# Search over biaxial strain in the (100) plane for a target band gap in SiO2 (I-42d)

This search looks for the biaxial strain in the (100) plane that brings the band gap of SiO2 (I-42d) to 6.692 eV within 0.020 eV. All runs use SCAN+rVV10 in VASP. Runs are possible at -2.4, -1.2, 0 and +1.2 % only, so the answer has to be one of these settings.

At 0 %, the first run yields 6.463 eV.
The result lies below the target. To find out which way to move, the next run is made at +1.2 %, which gives 6.338 eV.
Drawing a straight line through the last two results puts the target at about -2.2 %. Of the available settings, -2.4 % is nearest, and it gives 6.701 eV.
Here the target of 6.692 eV is met within the tolerance, after three runs in total.